We want to find the biaxial strain in the (010) plane at which Mo2Te3Se (Imm2) has a volume per atom of 25.24 Å³, give or take 0.05 Å³. To do so, we run calculations with rev-vdW-DF2 in Quantum ESPRESSO. It helps to keep in mind that the calculations cover just -1, 0, +1 and +2 %, and nothing beyond these settings.

A first calculation at −1 % yields 24.12 Å³. With the current result too low, physics offers a clear hint: stretching a crystal usually gives it more volume. Following that hint, the search moves to +1 %, which gives 24.84 Å³. A linear estimate from the last two runs puts the target near +2.1 %. The nearest setting we can use is +2 %, and it yields 25.21 Å³. With this, the target of 25.24 Å³ is met within the tolerance, and no further runs are needed.